For Be (hcp), the pressure giving a change in volume per atom of -7.894 % within 0.400 % is located with PBEsol calculations in VASP. Computations were restricted to 4, 8, 12 and 16 GPa.

A first run at 4 GPa gives -3.021 %.

The first run used an extreme setting and gave a value above the target, so only settings on one side remain. The next is 8 GPa, which gives -5.701 %.

From a straight line through the last two results, the target lies at about 11.3 GPa. We run at 12 GPa, the nearest setting available, and obtain -8.091 %.

This meets the target within tolerance, which ends the search.

Below, each run is listed in the order in which it was carried out.

| pressure (GPa) | change in volume (%) |
|---|---|
| 4 | -3.021 |
| 8 | -5.701 |
| 12 | -8.091 |